It is asked at which biaxial strain in the (010) plane the volume per atom of TiRuO4 (P2_1/c) reaches 9.203 Å³, within 0.010 Å³. The question is answered by calculations with PBEsol in VASP 6.6.1. The settings open to calculation are restricted to -3, -2, -1 and 0 %.

A value of 9.397 Å³ results from the first run, at -1 %. Because the current result is too high and stretching a crystal usually gives it more volume, the search proceeds to -3 %. The value found there is 9.203 Å³. This is within the tolerance, and the search ends.